A wanted elastic constant C44 among crystals of space group P3m1 that contain germanium

Which of 12 crystals of space group P3m1 that contain germanium has an elastic constant C44 of 38.61 GPa, within 2.00 GPa? We calculate the elastic constant C44 with PBE in the unnamed plane-wave code, one candidate at a time. The table lists the mean nearest-neighbour distance of every candidate, taken from earlier calculations.

```
candidate	mean nearest-neighbour distance (Å)
Si2Ge2SnC	2.2964
Ge5Sn7	2.6771
Si2Ge2PbC	2.2886
MgGeN2	1.8930
Ge2Pb3C	2.5559
Ge11Sn	2.5155
SiGe7	2.4614
Si3Ge3Sn2	2.4998
Si4GeSn	2.4246
Si3Ge2C	2.1649
Si5GeC6	1.9026
GePbC2	2.0669
```

Among crystals of space group P3m1 that contain germanium, earlier results show that a larger mean nearest-neighbour distance mostly goes with a lower elastic constant C44. This guides the choice.

The search begins with Si5GeC6, whose elastic constant C44 is 152.67 GPa. The result exceeds the target. We move to a larger mean nearest-neighbour distance and pick Ge5Sn7 (2.6771 Å), which gives 21.34 GPa. The linear estimate from the last two results is a mean nearest-neighbour distance of about 2.5753 Å. The nearest remaining candidate is Ge2Pb3C, at 2.5559 Å, which gives 18.49 GPa. Contrary to the guide, the result for Ge2Pb3C drifts from the target. The mean nearest-neighbour distance is only part of the picture. Since the value is too low, we choose Si4GeSn, whose mean nearest-neighbour distance is smaller at 2.4246 Å. Its result is 43.55 GPa. A straight line through the last two results puts the target at a mean nearest-neighbour distance of about 2.4505 Å. Of the remaining candidates, SiGe7 comes closest (2.4614 Å) and gives 39.35 GPa. The result matches the target of 38.61 GPa within the tolerance. This is the crystal the search looks for.